The question is at which biaxial strain in the (001) plane the mean nearest-neighbour distance of AlCoCu2 (Immm) reaches 2.492 Å, within 0.003 Å. Calculations with PET-OMat-S in UPET 0.3.1 answer it. No runs can be made at settings other than -0.75, 0, +0.75 and +1.5 %.

Run 1: 0 %. Result: 2.456 Å. Status: the value is too low. Known relation: stretching a crystal usually moves its atoms apart. Next setting: +0.75 %. Result: 2.474 Å.

Drawing a straight line through the last two runs puts the target at about +1.50 %. The run is made at +1.5 %, as close as possible. It gives 2.493 Å. This value is within the tolerance around the target of 2.492 Å. The search is complete after three runs.

The table below lists all runs described above, in the order in which they were made.

| strain (%) | mean nearest-neighbour distance (Å) |
|---|---|
| 0 | 2.456 |
| 0.75 | 2.474 |
| 1.5 | 2.493 |